In this part we want to find the strain along [0001] under uniaxial stress at which the volume per atom of Fe2Co3Pt (P-3m1) reaches 11.537 Å³, within 0.020 Å³. To answer this we ran calculations with PBEsol in VASP 6.6.1. The calculations could be done at -2.4, -1.2, 0, +1.2 and +2.4 % only.

At −2.4 %, the result is 11.446 Å³.

Since stretching a crystal usually gives it more volume and our value was too low, it made sense to try −1.2 % next. That run gave 11.527 Å³. This is close enough to 11.537 Å³, and we are done after two runs.